**TiNbRu2 (P4/mmm): finding the biaxial strain in the (001) plane that gives the wanted density**

This entry records a search over biaxial strain in the (001) plane for TiNbRu2 (P4/mmm). The target is a density of 9.538 g/cm³, within 0.010 g/cm³, and each run is a PBEsol calculation in GPAW 26.7.0. The available runs cover -1, 0, +1 and +2 % and nothing in between.

The first run, at -1 %, gives 9.657 g/cm³. At this point the value was too high, and it is known that stretching a crystal usually lowers its density. Following that, I tried 0 %, which gave 9.608 g/cm³. From a straight line through the last two runs I expect the target near +1.4 %, so I go to +1 %, the closest available. The result is 9.533 g/cm³. That is within the tolerance, so I ended the search here after three runs.